## Target density for Li2AuGe (F-43m): search over pressure

For Li2AuGe (F-43m), the pressure giving a density of 7.774 g/cm³ within 0.020 g/cm³ is located by calculations with PBE in VASP. Calculations are available only at the following settings: 0, 1.5, 3 and 4.5 GPa.

A first calculation at 1.5 GPa gives 7.934 g/cm³. It is known that pressure raises the density. As the value was too high, the search moved to 0 GPa, and the result was 7.760 g/cm³. This is within the tolerance, and the search was stopped after two runs.